## A search over biaxial strain in its plane for a given minimum direct gap in GeSe (single layer)

To see at which biaxial strain in its plane GeSe (single layer) attains a minimum direct gap of 1.00 eV, within 0.01 eV, we run a sequence of calculations with PBEsol in GPAW. We should keep in mind that runs can only be made at the following settings: 0, +0.8, +1.6 and +3.2 %.

The first calculation is done at 0 %. It gives 0.86 eV. The first run used a setting at one end of the available range, and its value came out too low. Only settings on one side remain, so the next run uses +0.8 %. It gives 0.93 eV. If we draw a straight line through the last two points, it meets the target near +1.60 %. We take +1.6 %, the closest setting we have, and obtain 1.00 eV. This meets the target: at +1.6 % the value is 1.00 eV, after three runs in all.

The following table gathers the runs from the preceding steps, kept in their original order.

```
strain (%)	minimum direct gap (eV)
0	0.86
0.8	0.93
1.6	1.00
```